## Strain along [111] under uniaxial stress as a handle on the volume per atom of RbKPtI6 (F-43m)

What we want is the strain along [111] under uniaxial stress at which RbKPtI6 (F-43m) has a volume per atom of 38.10 Å³, give or take 0.03 Å³. To find it, we run PBEsol calculations in VASP 6.6.1. Before guessing, remember that the setting can only be -0.75, 0, +0.75 and +1.5 %, because those are the runs we are able to do.

First we try 0 %, which gives 38.01 Å³.

Here is the reasoning. The value is too low, and stretching a crystal usually gives it more volume. Following that, we pick +0.75 % and get 38.16 Å³.

No available setting works. The target of 38.10 Å³ lies between the results for 0 % and +0.75 %, two neighbouring settings, yet both miss the tolerance. Of the two, +0.75 % is closest with 38.16 Å³. Drawing a line between them, we would hit the target near +0.45 %.